I want to find the pressure at which La2InAgSb4 (P-4m2) has a lattice parameter c of 10.470 Å, within 0.030 Å. For this, I run PBEsol calculations in SIESTA. The protocol allows runs at 0, 1.5, 3 and 6 GPa and at no other settings.

The first run, at 1.5 GPa, gives 10.813 Å. The last run left the value too high. Given that pressure usually shortens the lattice parameters, the next setting should be 6 GPa. With it I get 10.451 Å. The result lies within the tolerance. I end the search after two runs.